# Searching crystals that contain zinc for a target elastic constant C11

Among 10 crystals that contain zinc, we look for an elastic constant C11 of 96 GPa, with a tolerance of 7 GPa. The elastic constant C11 is calculated with SevenNet-l3i5 in SevenNet, one crystal after another.

Earlier calculations give the formation energy for every candidate, as listed here.

| candidate | formation energy (eV/atom) |
|---|---|
| ZnCu2SiO4 (P-3m1) | -1.0381 |
| Zn2Ga2O5 (P6_3/mmc) | -1.6293 |
| ZnPbTe2 (R-3m) | -0.2607 |
| MgZn3Se2S2 (R3m) | -0.9054 |
| ZnCuAs (half-Heusler) | 0.0028 |
| Ca2ZnCdSe4 (P4/mmm) | -1.1731 |
| MgZn3Se4 (P3m1) | -0.8379 |
| MgZn2HgTe4 (I-42m) | -0.4939 |
| Mg3Zn4CdO8 (R-3m) | -1.7491 |
| ZnGa4CdO8 (F-43m) | -1.6945 |

In earlier results for crystals that contain zinc, a higher formation energy usually came with a lower elastic constant C11. The search makes use of this.

1. For ZnCu2SiO4, the first candidate, the elastic constant C11 is 190 GPa.
2. We need a lower value, so we choose MgZn2HgTe4 with its higher formation energy of -0.4939 eV/atom. It gives 50 GPa.
3. A straight line through the last two results puts the target at a formation energy of about -0.6727 eV/atom. Of the crystals left, MgZn3Se4 comes nearest, at -0.8379 eV/atom, and gives 77 GPa.
4. That falls short. A crystal with a lower formation energy is next, namely MgZn3Se2S2 at -0.9054 eV/atom, giving 95 GPa.

So this is the crystal that matches the target of 96 GPa, and the search ends.